# Data on Si3SnO8 (Fmm2): change in volume per atom versus pressure

This section follows a search for the pressure that brings the change in volume per atom of Si3SnO8 (Fmm2) to -4.3 %, with a tolerance of 0.2 %, based on SevenNet-l3i5 runs in SevenNet. Runs are available at 1, 2, 3 and 4 GPa and at no other settings, which means the setting in question can only be one of these.

The initial run is made at 3 GPa and gives -3.3 %. This is too high, and since one run alone does not show which way to go, a second run is made at 1 GPa, giving -1.1 %. From a straight line through the last two runs, the target should be reached at about 3.9 GPa. The next run is therefore made at 4 GPa, the nearest setting available, and gives -4.4 %. The result is within the tolerance of the target, which concludes the search.